Looking for the pressure that gives HfNb7C2N6 (Pmm2) the wanted lattice parameter b

Looking for the pressure that puts the lattice parameter b of HfNb7C2N6 (Pmm2) at 4.406 Å to within 0.003 Å, using PBE calculations in VASP. The available settings are limited to 0, 5, 10 and 15 GPa, and the answer must be sought among these.

Run 1 at 0 GPa gives 4.431 Å. 10 GPa is the next setting to try, since the current value is too high and pressure usually shortens the lattice parameters. It comes out at 4.386 Å.

Drawing a straight line through the last two points puts the target near 5.6 GPa. So next is 5 GPa: 4.407 Å. That is within the tolerance, so the search stops here after three runs.